For WSe2 (P6_3/mmc), the task is to find the biaxial strain in the (0001) plane at which the volume per atom comes to 19.755 Å³, give or take 0.060 Å³. The runs were done with PET-OMat-S+D3(BJ) in UPET. Keep in mind that we can only run the calculations at -2, -1, 0, +1 and +2 %, so the answer has to be one of those settings.

A first run at −2 % gives 19.431 Å³. The current result is too low, and stretching a crystal usually gives it more volume. Putting those two together, the next setting to try was −1 %. It gave 19.717 Å³. This is close enough to the target of 19.755 Å³, and the search ends after two runs.